Using PBE+D3 in SIESTA 5.4.2, I looked for the pressure that brings the lattice parameter a of ZnSnO2 (P4mm) to 3.875 Å, to within 0.002 Å. Keep in mind that we can run it at 0, 1, 2 and 4 GPa, and at no other setting.

Starting at 0 GPa, the result was 3.917 Å. Up to now the value is too high. It is known that pressure usually shortens the lattice parameters. Following that, the search moves on to 2 GPa, where the result is 3.898 Å. A linear estimate from the last two runs gives about 4.4 GPa. The next run was therefore at 4 GPa, the nearest available setting, with a result of 3.874 Å. That meets the target within the tolerance, so there was no need to go further. In all, the search used three runs.